Finding the biaxial strain in the (001) plane that gives ScAl2 (cubic Laves) a chosen maximum zone-centre phonon frequency without LO shift

The aim is to find the biaxial strain in the (001) plane at which the maximum zone-centre phonon frequency without LO shift of ScAl2 (cubic Laves) reaches 433 cm⁻¹, within 3 cm⁻¹. Calculations with WC in SIESTA 5.4.2 answer this. The search is restricted to 0, +1.5, +3 and +4.5 %, since runs are possible at these settings alone.

Starting at +1.5 %, the calculation returns 466 cm⁻¹. Since the value is too high and one run gives no direction, the next run is at +3 %. It yields 449 cm⁻¹. A linear estimate puts the target at roughly +4.4 %. The nearest setting, +4.5 %, gives 433 cm⁻¹. The result meets the target of 433 cm⁻¹ within the tolerance. No further run is needed, and the search ends after three runs.